Share of Ti replaced by Hf as a means of setting the distance to the site's neighbours of TiB (Pnma)

Using VASP with PBEsol, we determine the share of Ti replaced by Hf at which the distance to the site's neighbours of TiB (Pnma) comes to 2.419 Å, allowing a tolerance of 0.004 Å. Runs are limited to 0, 6.25, 12.5 and 25 %, and no intermediate settings are available.

A first calculation is made at 25 % and gives 2.453 Å. At the extreme setting used first, the value was too high. Settings on one side are therefore the only ones left, and 12.5 % was tried next. It gave 2.429 Å. A straight line through the last two runs reaches the target at about 7.3 %. The nearest available setting is 6.25 %, which gives 2.420 Å. The result is within the tolerance of the target value, so no further runs are needed.